There are 12 crystals that contain zinc to choose from, and the one wanted has a band gap of 2.79 eV, to within 0.10 eV. Its band gap is found by calculations with PBE0@PBE in GPAW, done for one candidate after another. A separate method, PBEsol, was used to relax the crystal structures before these calculations were made. The table below lists the known mean atomic mass for each of the candidates.

| candidate | mean atomic mass (u) |
|---|---|
| ZnSnP2 (I-42d) | 61.51 |
| HfZnO3 (R-3c) | 58.37 |
| LiNbZnO4 (P4_122) | 32.75 |
| MgZn4CdS6 (C2) | 49.22 |
| MgZnCd2Te4 (P222_1) | 103.11 |
| ZnGa6SiN8 (Pm) | 38.99 |
| MgZn6CdO8 (Cm) | 41.06 |
| MgZnO2 (R-3m) | 30.42 |
| ZnCdWMoO8 (P2) | 48.80 |
| Zn2CdS3 (I-4m2) | 56.56 |
| Zn3P2 (P4_2/nmc) | 51.62 |
| MgZn2Te2Se (Imm2) | 81.54 |

Among crystals that contain zinc, the band gap has mostly been found to decrease as the mean atomic mass becomes higher in earlier results, so this helped decide which candidate to try next.

The first candidate is MgZn6CdO8, and its band gap comes out as 3.27 eV. This is too high, so the next candidate has a higher mean atomic mass: ZnCdWMoO8, with 48.80 u. It gives 4.98 eV. Here the rule of thumb fails, because the result for ZnCdWMoO8 moved away from the target. The mean atomic mass alone does not decide the outcome, so the search continues. Since the result is above the target, a crystal with a higher mean atomic mass is chosen next. This is MgZn2Te2Se, whose mean atomic mass is 81.54 u, and it gives 2.78 eV. This matches the target of 2.79 eV within the tolerance, so the search among the crystals ends here.